Calculations with revPBE in SIESTA were used to find the strain along [001] under uniaxial stress at which PbTiO3 (P4mm) has a density of 6.858 g/cm³, within 0.005 g/cm³. The calculations are limited to -0.8, 0, +0.8 and +1.6 %.

The first run, at 0 %, gave 6.893 g/cm³. So far the result is too high. It is known that stretching a crystal usually lowers its density. The search therefore moves to +1.6 %. There the value is 6.821 g/cm³. A straight line through the last two runs reaches the target at about +0.78 %. The nearest available setting is +0.8 %, which gave 6.856 g/cm³. This run, at +0.8 %, gave 6.856 g/cm³ and met the target. In total, the search took three runs.

The table below lists all runs described above in the order in which they were performed.

| strain (%) | density (g/cm³) |
|---|---|
| 0 | 6.893 |
| 1.6 | 6.821 |
| 0.8 | 6.856 |